**Identifying a crystal with a specified longitudinal speed of sound among crystals of space group Pm**

The task is to identify, among 12 crystals of space group Pm, one with a longitudinal speed of sound of 3.70 km/s within 0.20 km/s. Calculations with PBE in VASP are carried out for one candidate at a time.

The table below records the volume per atom of the candidates, taken from earlier calculations.

| candidate | volume per atom (Å³) |
|---|---|
| Al2Ga3InP6 | 21.69 |
| Al4SbAs2P | 24.34 |
| Ga4TeSeS2 | 27.12 |
| Al3BP2N2 | 13.30 |
| Ga2In2AsN3 | 16.50 |
| NbW2Mo | 16.46 |
| AlGaB2N4 | 8.56 |
| AlIn3As3P | 27.11 |
| Al4Sb2AsP | 25.89 |
| MgZnCdHgSe4 | 27.62 |
| Pt3IrSi4 | 15.09 |
| Al2Ga2Sb2AsP | 26.07 |

Among crystals of space group Pm, earlier results indicate that a larger volume per atom mostly goes with a lower longitudinal speed of sound. The selection of candidates is guided accordingly. The search started from Al3BP2N2, for which the calculated longitudinal speed of sound is 9.03 km/s. Since the value exceeds the target, the next candidate was chosen with a larger volume per atom. This is MgZnCdHgSe4, at 27.62 Å³, and the result was 3.59 km/s. This identifies the crystal sought, and no further candidates need to be examined.